Among 11 crystals of space group Pm, we search for one with a minimum direct gap of 1.143 eV within 0.020 eV, calculating each candidate separately with PBE+rVV10L in VASP 6.6.1. The calculations used crystal structures that had been relaxed beforehand with PBE+D3(BJ).

The following table gives the known mean atomic mass of each candidate.

| candidate | mean atomic mass (u) |
|---|---|
| Mo4Te5S3 | 93.2 |
| ZnSnO2 | 54.0 |
| Mo4Te3Se2S3 | 85.1 |
| WMo3Se3S5 | 72.4 |
| Bi3SbTe6 | 151.4 |
| Mo4Te3S5 | 77.2 |
| CdSnO2 | 65.8 |
| WSeS | 98.3 |
| MgSnO2 | 43.8 |
| Mo4Te2Se5S | 88.8 |
| WMoSeS3 | 75.8 |

Among crystals of space group Pm, a higher mean atomic mass has mostly come with a smaller minimum direct gap in earlier results. The search used this to decide which candidate to try.

1. The first candidate is Mo4Te5S3, and its minimum direct gap comes out as 0.910 eV.
2. Since the value is too low, the next candidate is Mo4Te3S5, with a lower mean atomic mass of 77.2 u. Its result is 1.046 eV.
3. From a straight line through the last two results, the target should lie at a mean atomic mass of about 65.8 u. CdSnO2, at 65.8 u, is the nearest of those left and gives 0.938 eV.
4. Contrary to the rule of thumb, the result for CdSnO2 is further from the target. This means the mean atomic mass is not all that counts, and another candidate is needed. Since the value is too low, the next candidate is ZnSnO2, with a lower mean atomic mass of 54.0 u. Its result is 1.156 eV.

The search stopped here, since this crystal gives the required value within the tolerance.